To find a crystal among 10 films that contain copper with a surface energy of 1.340 J/m² (within 0.040 J/m²), I calculated candidates one at a time using EAM in LAMMPS 22 Jul 2025. Here is the mean nearest-neighbour distance for each candidate, taken from earlier calculations:

<table>
<tr><th>candidate</th><th>crystal structure</th><th>film</th><th>mean nearest-neighbour distance (Å)</th></tr>
<tr><td>NiCu4(10-11)</td><td>R-3m</td><td>6.5 Å</td><td>2.47</td></tr>
<tr><td>Ni2Cu3(001)</td><td>C2/m</td><td>8.0 Å</td><td>2.48</td></tr>
<tr><td>Fe2CoCu(110)</td><td>Pmmm</td><td>8.3 Å</td><td>2.49</td></tr>
<tr><td>NiCu(001)</td><td>C2/m</td><td>12.7 Å</td><td>2.49</td></tr>
<tr><td>NiCu4Ag(010)</td><td>Cm</td><td>7.4 Å</td><td>2.53</td></tr>
<tr><td>Co2Cu4Ag(100)</td><td>C2/m</td><td>5.3 Å</td><td>2.53</td></tr>
<tr><td>TiAlCu(11-20)</td><td>P3m1</td><td>4.2 Å</td><td>2.65</td></tr>
<tr><td>Co2Cu(110)</td><td>I4/mmm</td><td>5.4 Å</td><td>2.49</td></tr>
<tr><td>NiCu2Pt(010)</td><td>Cm</td><td>6.6 Å</td><td>2.51</td></tr>
<tr><td>TiAlCu2(110)</td><td>P4mm</td><td>4.1 Å</td><td>2.59</td></tr>
</table>

Among films that contain copper, a larger mean nearest-neighbour distance mostly goes with a lower surface energy, at least in earlier results. That is a useful guide here.

For Co2Cu4Ag(100), the first candidate, the calculation gives 1.834 J/m². Since the result is above the target, I picked TiAlCu2(110), with a larger mean nearest-neighbour distance of 2.59 Å, and got 1.336 J/m². This crystal matches 1.340 J/m² within tolerance, which ends the search.